Which of 11 crystals that contain ruthenium has a density of states near the Fermi level of 1.339 states/eV per atom, within 0.040 states/eV per atom? The density of states near the Fermi level is calculated with PBE in VASP, one candidate at a time. Earlier calculations provide the mean nearest-neighbour distance of all candidates. They are listed here.

| candidate | structure | mean nearest-neighbour distance (Å) |
|---|---|---|
| RuWO5 | Amm2 | 1.895 |
| Co7Ru | Cmm2 | 2.479 |
| V2RuRe | Heusler | 2.616 |
| Sr2HfRuO6 | C2/m | 2.124 |
| Al4AgRhRu2 | R-3m | 2.575 |
| TaPtRu2 | Heusler | 2.716 |
| TaAl2Ru3 | P4/mmm | 2.644 |
| Al2CoNiRu | I4mm | 2.483 |
| PdIrRu2Si2 | P-6m2 | 2.509 |
| Fe2PtRu | P4/mmm | 2.593 |
| RbScRu2O6 | P4/mmm | 2.093 |

Earlier results for crystals that contain ruthenium show that those with a larger mean nearest-neighbour distance mostly have a higher density of states near the Fermi level. This trend guided the choice of candidates. The first candidate is Co7Ru, with a density of states near the Fermi level of 1.244 states/eV per atom. Too low, so the search moves to a larger mean nearest-neighbour distance. PdIrRu2Si2, with 2.509 Å, gives 0.923 states/eV per atom. Contrary to the rule, PdIrRu2Si2 leads away from the target. The mean nearest-neighbour distance alone does not decide the outcome, and the search continues. Since the value is below the target, TaPtRu2 is chosen for its larger mean nearest-neighbour distance of 2.716 Å. Its result is 1.361 states/eV per atom. This is the crystal that was looked for, and the search ends.